Picking one of the crystals that contain barium by its formation energy

We search 11 crystals that contain barium for a formation energy of -1.719 eV/atom. The tolerance is 0.100 eV/atom. Candidates are calculated one at a time with PBEsol in VASP.

Earlier calculations give the volume per atom of each candidate. The table lists these values.

```
candidate   structure  volume per atom (Å³)
BaAg2AsP         I4mm                21.629
BaHfSb2O8       P-3m1                17.686
Ba2SrZr3O9     P4/mmm                14.518
Ba2HfSe2S2     I4/mmm                27.791
BaSr5H3N3        P31m                19.467
BaCaGe2O6      P4/mmm                11.266
BaSc2ZrO6      Pmc2_1                12.590
Ba2Bi          I4/mmm                43.529
Ba2HfPbO6       Fm-3m                14.889
BaSrHgAs2        P3m1                29.974
Ba2ScCu3O7       Pmmm                12.640
```

Earlier results on crystals that contain barium help here. Where the volume per atom is larger, the formation energy is mostly higher. The next candidate is chosen on this basis. We start with Ba2HfPbO6. The result is -2.669 eV/atom. The result is too low. BaAg2AsP has a larger volume per atom, namely 21.629 Å³. It comes out at -0.480 eV/atom. The linear estimate from the last two results is a volume per atom of about 17.814 Å³. Among the remaining candidates, BaHfSb2O8 is nearest, with 17.686 Å³. The result is -2.118 eV/atom. Drawing a straight line through the last two results gives about 18.646 Å³ for the volume per atom. Of those left, BaSr5H3N3 (19.467 Å³) is nearest: -0.662 eV/atom. The search ends here without a match. From the results so far and the rule that guided the search, the wanted crystal should have a volume per atom between 17.686 Å³ and 19.467 Å³. None of the untried candidates has a volume per atom in that range. The closest result was that of BaHfSb2O8, at -2.118 eV/atom.